### Searching films that contain sulfur for a target ionisation energy

Search over 13 films that contain sulfur. Target ionisation energy: 6.2 eV within 0.1 eV. Each candidate is a separate PBEsol calculation in SIESTA.

For each candidate, the band gap is already known from earlier calculations. The values are:

```json
[
  {"candidate": "MgCd2S3(11-20)", "crystal structure": "P3m1", "film": "4.1 Å", "band gap (eV)": 2.778},
  {"candidate": "Si4SO7(110)", "crystal structure": "–", "film": "12 Å, S at the surface", "band gap (eV)": 3.118},
  {"candidate": "Li3AuS2(010)", "crystal structure": "Ibam", "film": "16.9 Å", "band gap (eV)": 2.064},
  {"candidate": "CuAsS(100)", "crystal structure": "Pnma", "film": "11.3 Å", "band gap (eV)": 0.244},
  {"candidate": "Mg4TeS3(11-20)", "crystal structure": "P3m1", "film": "4.2 Å", "band gap (eV)": 2.756},
  {"candidate": "Ba6Sr5Pb4S15(100)", "crystal structure": "–", "film": "11 Å, Pb at the surface", "band gap (eV)": 0.989},
  {"candidate": "KYS2(11-20)", "crystal structure": "R-3m", "film": "6.1 Å", "band gap (eV)": 1.650},
  {"candidate": "Na2SO4(010)", "crystal structure": "Fddd", "film": "4.9 Å", "band gap (eV)": 4.746},
  {"candidate": "Sn2SeS(11-20)", "crystal structure": "R-3m", "film": "4.1 Å", "band gap (eV)": 1.223},
  {"candidate": "Ge5Te3S2(010)", "crystal structure": "Cm", "film": "8.0 Å", "band gap (eV)": 0.732},
  {"candidate": "Ba2ZrS4(100)", "crystal structure": "I4/mmm", "film": "9.9 Å", "band gap (eV)": 1.163},
  {"candidate": "InCuSeS(11-20)", "crystal structure": "P3m1", "film": "8.0 Å", "band gap (eV)": 0.526},
  {"candidate": "ZrHfS4(010)", "crystal structure": "P2_1/c", "film": "6.3 Å", "band gap (eV)": 2.151}
]
```

Known trend for films that contain sulfur: band gap and ionisation energy mostly rise together. The choice of candidates follows this.

First: Ge5Te3S2(010). Result: 4.8 eV. The value is too low, so the search moves to a larger band gap. Mg4TeS3(11-20) has 2.756 eV, and its result is 5.7 eV. Too low. So the next pick has a larger band gap. Si4SO7(110), with 3.118 eV, gives 6.9 eV. Linear estimate from the last two results: band gap of about 2.907 eV. Nearest remaining candidate: MgCd2S3(11-20), 2.778 eV. Result: 6.3 eV. This is the crystal the search was for. The search ends.